## Mean nearest-neighbour distance of GaInSbP (P3m1) as a function of biaxial strain in the (0001) plane

For GaInSbP (P3m1), the biaxial strain in the (0001) plane is sought that gives a mean nearest-neighbour distance of 2.4987 Å to within 0.0020 Å. Each setting is evaluated with PBEsol in VASP 6.6.1. Because the runs were restricted to -2.4, -1.2, 0, +1.2 and +2.4 %, intermediate settings are not considered here.

At 0 %, the initial calculation yields 2.4817 Å.

Given that stretching a crystal usually moves its atoms apart, and that the present value is too low, the setting +1.2 % follows. Its result is 2.4940 Å.

Further along in the same direction, at +2.4 %, the calculation gives 2.5064 Å, as the previous step was too short.

The target 2.4987 Å falls between the results for +1.2 % and +2.4 %, which are adjacent settings. Both miss the tolerance. Closest: +1.2 %, at 2.4940 Å. A straight line between the two results crosses the target near +1.7 %.